Using PBE in VASP, we look for the strain along the line at right angles to a shortest lattice vector under uniaxial stress that brings the mean nearest-neighbour distance of Bi2Te2Se (single layer) to 3.0456 Å, within 0.0001 Å. Keep in mind that the settings are fixed in advance. Only -2, -1, 0, +1 and +2 % can be used.

The search begins with a run at 0 %, which gives 3.0452 Å. To correct a value that is too low, we use the fact that stretching a crystal usually moves its atoms apart. This leads to +1 %, and the run gives 3.0456 Å. Since this is close enough to 3.0456 Å, the search is complete.